## Finding the strain along [100] under uniaxial stress at which ScTaO4 (Cmc2_1) reaches a wanted band gap

At which strain along [100] under uniaxial stress does the band gap of ScTaO4 (Cmc2_1) reach 4.02 eV, within 0.01 eV? We answer this with r2SCAN calculations in GPAW 26.7.0. Runs can be performed at -1.2, 0, +1.2 and +2.4 %, but not at any intermediate setting.

Our first run is at 0 % and gives 4.11 eV.

Too high so far. To see which way to move, we add a run at -1.2 %, giving 4.03 eV. This is within the tolerance, so the search ends here after two runs.